## A search among crystals of four elements for a given mean nearest-neighbour distance

We search 10 crystals of four elements for a mean nearest-neighbour distance of 2.04 Å. The tolerance is 0.03 Å. Candidates are calculated one after the other with PBE in Quantum ESPRESSO.

The known mean atomic masses of the candidates are as follows.

<table>
<tr><th>candidate</th><th>structure</th><th>mean atomic mass (u)</th></tr>
<tr><td>K2FeCuH6</td><td>P4/mmm</td><td>20.4</td></tr>
<tr><td>Cs2LiLaCl6</td><td>Fm-3m</td><td>62.4</td></tr>
<tr><td>Mn2Al2GaSi</td><td>P4mm</td><td>43.6</td></tr>
<tr><td>Al2GaInSb4</td><td>I-42m</td><td>90.7</td></tr>
<tr><td>ZrHfTi2O8</td><td>P1</td><td>41.1</td></tr>
<tr><td>SrSn2PbO6</td><td>P4/mmm</td><td>62.8</td></tr>
<tr><td>AlIn2AsN4</td><td>I-42m</td><td>48.4</td></tr>
<tr><td>Cs2LiOs2O6</td><td>R-3</td><td>68.1</td></tr>
<tr><td>TaNbCN</td><td>P4/mmm</td><td>75.0</td></tr>
<tr><td>ScCu2IN2</td><td>I-4m2</td><td>54.5</td></tr>
</table>

This trend holds for crystals of four elements in earlier results: a higher mean atomic mass mostly means a larger mean nearest-neighbour distance. It guides the next choice.

For SrSn2PbO6, the first candidate, the mean nearest-neighbour distance is 2.23 Å.

This is too high, so a crystal with a lower mean atomic mass is next: AlIn2AsN4, with 48.4 u. It gives 2.02 Å.

It meets the target within the tolerance. The search ends after two runs.